I looked for a crystal among 12 crystals of space group Pm with a formation energy of -0.572 eV/atom, give or take 0.020 eV/atom. Each candidate was calculated in turn with LDA in SIESTA. For each candidate, the mean nearest-neighbour distance from earlier calculations is as follows.

| candidate | mean nearest-neighbour distance (Å) |
|---|---|
| PtIr3Si3Ge | 2.40 |
| Zn5HgS6 | 2.33 |
| NiPt2RuSi4 | 2.36 |
| NiPdIr2Si3Ge | 2.37 |
| PtRu3Si3Ge | 2.42 |
| WMoTe4 | 2.73 |
| Zn5HgTe6 | 2.64 |
| Zn5HgSe6 | 2.45 |
| InAu | 2.78 |
| Ru3Mo3P2 | 2.42 |
| Ni2PdPtSi4 | 2.31 |
| Ru3W3P2 | 2.42 |

The choice follows a trend seen earlier among crystals of space group Pm, where a larger mean nearest-neighbour distance mostly goes with a higher formation energy.

The first candidate is Zn5HgS6, and its formation energy comes out as -0.716 eV/atom.

Too low. I moved to Ru3Mo3P2, whose mean nearest-neighbour distance is larger at 2.42 Å, and got -0.177 eV/atom.

By a straight line through the two latest results, the target lies near a mean nearest-neighbour distance of 2.35 Å. So next is NiPt2RuSi4, at 2.36 Å: -0.697 eV/atom.

Linear estimate: mean nearest-neighbour distance of about 2.37 Å. Nearest candidate left: NiPdIr2Si3Ge (2.37 Å), result -0.570 eV/atom.

That matches the target of -0.572 eV/atom within the tolerance, so this crystal is the one, found after four runs.